We search 9 crystals that contain aluminium for a net spin moment per atom of 0.601 μB within 0.020 μB, running rev-vdW-DF2 in VASP for one candidate after another. The table lists the density of states near the Fermi level of each candidate, taken from earlier calculations.

```
candidate           DOS within 0.2 eV of the Fermi level (states/eV per atom)
TiAlSb2O6 (Pmm2)                                                          0.2
AlCo (R-3m)                                                               0.9
TiAl3O6 (R3)                                                              0.5
AlFe3C (Pm-3m)                                                            1.0
Ti2AlFeO6 (Pmm2)                                                          0.5
La2AlFeO6 (Pmmm)                                                          0.3
AlFeCl2O2 (Pmm2)                                                          0.6
AlCo (Cm)                                                                 0.8
La2AlCoO6 (P4/mmm)                                                        0.3
```

Among crystals that contain aluminium, a higher density of states near the Fermi level has mostly gone with a larger net spin moment per atom in earlier results. The search uses this to pick candidates.

First, La2AlCoO6 is calculated, giving a net spin moment per atom of 0.050 μB.

The value falls short. AlCo (R-3m), with a higher density of states near the Fermi level of 0.9 states/eV per atom, is tried next and gives 0.297 μB.

Too low. The next candidate, AlFe3C, has a higher density of states near the Fermi level of 1.0 states/eV per atom and gives 0.599 μB.

The search therefore ends here, with this crystal as the one sought.